A crystal with a set density among crystals that contain oxygen

10 crystals that contain oxygen are candidates. Target density: 7.9 g/cm³, within 0.1 g/cm³. Each is calculated in turn with WC in SIESTA. Mean atomic mass, already known, for each candidate:

```
candidate	mean atomic mass (u)
Na6PbO5 (I4mm)	35
Zr3HfO8 (P1)	48
BaSrO4 (Cmmm)	48
HfTiGe2O8 (I-4m2)	42
TaPO5 (C2/c)	42
ZrHf2TiO8 (I-4)	52
BaGeO3 (cubic perovskite)	52
LaCuO3 (cubic perovskite)	50
Mg3BeO4 (I-42m)	18
Lu2ScAlO6 (C2/m)	52
```

For crystals that contain oxygen, earlier results link a higher mean atomic mass mostly to a higher density, which guides the next choice.

Beginning with Na6PbO5, the result is 4.2 g/cm³.

The result is too low, so ZrHf2TiO8 follows, its mean atomic mass higher at 52 u. Result 8.0 g/cm³.

This is the crystal sought, found after two runs.